The aim is to find, among 11 crystals that contain rhenium, one with a formation energy of -0.282 eV/atom, within 0.040 eV/atom. We calculate the formation energy for one candidate at a time with optB88-vdW in CP2K 2026.2. The table below gives the known mean atomic mass of each candidate.

```
candidate          mean atomic mass (u)
ReMo3Te8 (Pmm2)                     125
Ta2NbReSe8 (P3m1)                   106
TaReMo2S8 (Imm2)                     68
ReSnS4 (P-6m2)                       72
ReMo3Se8 (Pmm2)                      92
Re2TeSe3 (P3m1)                     123
Ta2ReW3 (Cmm2)                      183
Re3SnSe2S6 (Pm)                      86
Re2Te3Se (P2_1/m)                   139
Re2W2TeSe7 (Pm)                     118
ReMo3S8 (Pmm2)                       61
```

Since earlier results for crystals that contain rhenium show a higher mean atomic mass mostly going with a higher formation energy, the search follows that pattern when choosing candidates. Starting with TaReMo2S8, we get -1.133 eV/atom. Too low. We move to a higher mean atomic mass and try Re2Te3Se (139 u), which gives 0.044 eV/atom. A linear estimate from the last two results points to a mean atomic mass of about 119 u. The closest remaining candidate is Re2W2TeSe7, at 118 u, and it gives -0.249 eV/atom. This crystal is the one we were after, and the search ends.